## Finding the strain along [100] under uniaxial stress that gives TaCd2N3 (C2/m) a set density

We sought the strain along [100] under uniaxial stress at which the density of TaCd2N3 (C2/m) reached 9.98 g/cm³ to within 0.01 g/cm³, using PBEsol calculations in the unnamed plane-wave code. Only the settings 0, +0.8, +1.6 and +2.4 % were accessible to the calculations.

We started at 0 %, which gave 10.00 g/cm³.

The value was too high. Since stretching a crystal usually lowers its density, the next run used +1.6 %, which gave 9.94 g/cm³.

From a straight line through the last two points, the target lay at about +0.53 %. The run at +0.8 %, the nearest setting, gave 9.97 g/cm³.

This met the target of 9.98 g/cm³ within the tolerance after three runs in total.

For reference, the table gives every run in the order it was made.

```
strain (%)  density (g/cm³)
0                     10.00
1.6                    9.94
0.8                    9.97
```